We searched 13 crystals that contain indium for a band gap of 0.641 eV (tolerance 0.080 eV), calculating one candidate after another with LDA in SIESTA. Before the calculations, the structures were relaxed using PBEsol. The candidates with their known mean atomic mass:

\begin{tabular}{lr}
\hline
candidate & mean atomic mass (u) \\
\hline
Ga3InO6 (Cm) & 42 \\
In8CuAu (C222) & 118 \\
In2NiAgPd (P3m1) & 101 \\
GaInSb2 (C222) & 107 \\
VInGe2 (R3m) & 78 \\
NaInB2C2 (P-3m1) & 31 \\
In6WO12 (R-3) & 56 \\
AlGaInN3 (Cm) & 42 \\
GaIn4N5 (R-3m) & 60 \\
ScAl2GaInN5 (Cm) & 35 \\
YInPb2Se5 (Cmc2\_1) & 113 \\
Al2InSbAs2 (I-4m2) & 73 \\
InAg3 (Cu3Au type) & 110 \\
\hline
\end{tabular}

For crystals that contain indium, earlier results show that a higher mean atomic mass mostly goes with a smaller band gap. The choice of candidate follows this. First up is VInGe2: its band gap comes out at 0.000 eV. Too low. A lower mean atomic mass should help, so In6WO12 (56 u) comes next, giving 1.954 eV. Linearly, the target should lie at a mean atomic mass of about 71 u. The nearest remaining crystal is Al2InSbAs2 (73 u), which gives 0.638 eV. This crystal matches the target of 0.641 eV, and the search stops.